This search looked for a crystal among 11 crystals with the cubic Laves structure whose maximum atomic spin moment came to 6.9 μB within 0.3 μB, calculating each candidate in turn with PBEsol in VASP. Earlier calculations had already given the volume per atom of every candidate. These values were as follows.

\begin{tabular}{lr}
\hline
candidate & volume per atom (Å³) \\
\hline
YCo2 & 14.56 \\
TiZn2 & 14.47 \\
GdCd2 & 23.47 \\
NbFe2 & 12.45 \\
TaCo2 & 12.19 \\
DyAl2 & 19.51 \\
EuAl2 & 20.92 \\
GdPt2 & 18.38 \\
AlCo2 & 11.68 \\
Co2W & 11.60 \\
LuCo2 & 13.98 \\
\hline
\end{tabular}

Earlier results for crystals with the cubic Laves structure had shown that those with a larger volume per atom mostly had a larger maximum atomic spin moment. This guided the choice of candidates. The first candidate, TiZn2, gave a maximum atomic spin moment of 0.8 μB. This was too low, so a crystal with a larger volume per atom came next: EuAl2, with 20.92 Å³. It gave 6.5 μB. Since the value was below the target, the search moved to a larger volume per atom with GdCd2, at 23.47 Å³, which gave 6.9 μB. With this result, the crystal that had been sought was found after three runs.